The band gap of crystals of space group C2/m that contain oxygen and a search for a target value

The question here is which of 10 crystals of space group C2/m that contain oxygen has a band gap of 2.914 eV, within 0.100 eV. The band gap is calculated one candidate at a time with r2SCAN+rVV10 in VASP. A separate method, PBE, was used to relax the crystal structures before these calculations were made.

The following table gives the mean atomic mass of all candidates, which is known beforehand.

```
candidate  mean atomic mass (u)
Nb2O5                      38.0
CrPtO2                     69.8
Sr2ZrPbO6                  57.0
LiPbIO                     89.3
Ba2TaBiO6                  76.1
Ca2HfTeO6                  48.2
Sr2TaSnO6                  57.1
Ge3SnO8                    38.7
Al2O3                      20.4
Mg3ZnO4                    25.3
```

Earlier results for crystals of space group C2/m that contain oxygen show that those with a higher mean atomic mass mostly have a lower value of the band gap. This was used to guide the choice of candidates.

For the first candidate, Ge3SnO8, the calculated band gap is 1.478 eV. Since the result is below the target, a crystal with a lower mean atomic mass is chosen next. This is Al2O3, whose mean atomic mass is 20.4 u, and it gives 5.112 eV. A straight line through the two latest results points to a mean atomic mass near 31.5 u. The remaining candidate closest to this is Mg3ZnO4 (25.3 u). The calculation yields 3.746 eV. This is too high, so the next candidate has a higher mean atomic mass: Nb2O5, with 38.0 u. It gives 2.955 eV. With this value inside the tolerance, this crystal is the one that was looked for.